This section finds the biaxial strain in the (10-10) plane giving PdF3 (R-3c) a volume per atom of 13.26 Å³, within 0.02 Å³, using PBEsol calculations in VASP. Calculations are available only at 0, +1.2, +2.4 and +3.6 %.

Starting value: 13.12 Å³ at 0 %.
The current value is too low. Since stretching a crystal usually gives it more volume, the next setting is +2.4 %, which gives 13.40 Å³.
Fitting a straight line to the last two results puts the target near +1.2 %. The run at +1.2 %, the closest available setting, gives 13.26 Å³.
That lies within the tolerance, so no further runs are made.